# Crystals of space group Cmmm screened for density

Among 13 crystals of space group Cmmm, I searched for one with a density of 12.7 g/cm³, within 0.3 g/cm³. The calculations used PBEsol in SIESTA, one candidate per run.

Each candidate's mean atomic mass is already available. I list them below.

| candidate | mean atomic mass (u) |
|---|---|
| HfMo | 137 |
| AlAg | 67 |
| Ta2CuRu | 132 |
| Pd2PbO3 | 78 |
| Cr2S3O3 | 31 |
| NbMoS4 | 53 |
| Ba2SrHfTi2O9 | 52 |
| MgHg3O4 | 86 |
| NbAsO4 | 39 |
| TaGa | 125 |
| ZnCdF4 | 42 |
| LaWO4 | 64 |
| Ba2SrHf3O9 | 69 |

For crystals of space group Cmmm, earlier results link the two properties. Those with a higher mean atomic mass mostly have a higher density. I picked candidates on that basis. Ba2SrHfTi2O9 came first. Its density is 6.7 g/cm³. Too low, so I picked TaGa, whose mean atomic mass is higher at 125 u. Its result is 12.8 g/cm³. So this is the crystal that meets 12.7 g/cm³.